### The elastic constant C13 of crystals that contain strontium and a search for a set value

The task is to find, among 11 crystals that contain strontium, a crystal whose elastic constant C13 is 27.82 GPa within 3.00 GPa. Each candidate is calculated in turn with MACE-MPA-0, using MACE.

Before the search, the volume per atom of each candidate is known from previous calculations, as listed below.

| candidate | volume per atom (Å³) |
|---|---|
| SrLi4Se2I2 (P4/mmm) | 28.955 |
| Sr2TaRuO6 (P4/mmm) | 13.285 |
| SrMgS2 (P4/mmm) | 23.458 |
| Sr3Ti2NbO9 (P4/mmm) | 12.762 |
| SrCeO3 (P3m1) | 15.715 |
| Sr2CaTe3 (P-3m1) | 36.185 |
| Sr2GaAgO4 (P4/mmm) | 15.942 |
| Sr3SiS (P3m1) | 35.835 |
| Sr2ZrHfO6 (P4/m) | 14.197 |
| SrCaRh3O8 (R3m) | 13.701 |
| SrCaNb2O6 (P4/mmm) | 13.365 |

The choice of candidate rests on a trend from earlier results for crystals that contain strontium. Those with a larger volume per atom mostly show a lower elastic constant C13.

The first candidate is SrCaRh3O8, with an elastic constant C13 of 73.47 GPa.

Above the target: the next choice is SrMgS2, with a larger volume per atom of 23.458 Å³, giving 28.80 GPa.

This is the crystal sought. It was found after two runs.